**Choosing the biaxial strain in the (100) plane that gives SrSnO3 (I4/mcm) a target volume per atom**

For SrSnO3 (I4/mcm), we look for the biaxial strain in the (100) plane at which the volume per atom comes to 13.71 Å³, allowing a deviation of 0.05 Å³. Each run uses PBEsol in VASP. Calculations are available only at the following settings: -3, -1.5, 0, +1.5 and +3 %.

A first calculation at 0 % returns 13.27 Å³. The value so far is too low. Because stretching a crystal usually gives it more volume, the next setting should lie on the side this indicates, so we try +3 %. It gives 13.74 Å³. Here the result meets the target within the tolerance, and the search is complete after two runs.